Calculations with PBEsol in GPAW 26.7.0 are used to search 12 crystals that contain nickel. The target is a Debye temperature of 378.01 K, with a tolerance of 10.00 K. One candidate is calculated at a time.

The volume per atom of each candidate is known from earlier calculations. The values are listed below.

```
candidate     structure  volume per atom (Å³)
NiO           rock salt                   8.7
Ni3Si        Cu3Au type                  10.4
AlNi             P4/mmm                  11.8
NiSb          NiAs type                  16.8
AlNiRhRu          F-43m                  12.7
Cs2NiF6           Fm-3m                  19.2
ScNiP      half-Heusler                  14.8
InNi          CsCl type                  14.8
NiGe          CsCl type                  12.6
Ni8WMo             P4/m                  11.3
NiIrRu2           P-6m2                  12.9
NiBi          NiAs type                  18.8
```

Among crystals that contain nickel, a larger volume per atom mostly goes with a lower Debye temperature. We use this to guide the search. First, NiGe is calculated. Its Debye temperature is 202.53 K. The result lies below the target. We therefore turn to a crystal with a smaller volume per atom: Ni3Si, at 10.4 Å³. Its value is 579.43 K. Drawing a straight line through the last two points, we expect the target at a volume per atom of roughly 11.6 Å³. We take AlNi (11.8 Å³), the nearest remaining. The result is 525.85 K. This search closes without a result after three runs. Its guiding rule and the values found so far point to a volume per atom above 11.8 Å³ and below 12.6 Å³. No candidate left untried lies in that window. The best approach was 525.85 K, for AlNi.